The task is to find the pressure at which ZnPb2F6 (I4/mmm) has a mean nearest-neighbour distance of 2.2250 Å, to within 0.0020 Å, using calculations with optB88-vdW in SIESTA 5.4.2. For this task, the runs have been set up at 0, 2.5, 5 and 7.5 GPa and at no other settings.

The first calculation, at 5 GPa, yields 2.2096 Å. Since the value is too low and pressure usually brings the atoms closer together, there is no need to test settings on the other side. The next run, at 0 GPa, produces 2.2394 Å. If we draw a straight line through the two most recent results, it meets the target near 2.4 GPa. We therefore run at 2.5 GPa, the closest setting we can use, and get 2.2237 Å. Since the value now falls within the tolerance, no further runs are needed, and the search finishes after three runs.